The task is to bring the strain normal to the plane of Pb3TeSe2 (P-3m1) to -1.683 %, within 0.200 %, by changing the biaxial strain in the (0001) plane. Each run is a PBEsol calculation in Quantum ESPRESSO 7.5. We can only run the calculation at -1.5, -0.75, +0.75 and +1.5 %. No other settings are available.

Our first calculation is at -0.75 %. It yields 0.819 %.

With the value too high, and knowing that a crystal that is stretched in a plane usually gets thinner across it, we choose +1.5 %. This run gives -1.648 %. That is within the tolerance, so the search stops here.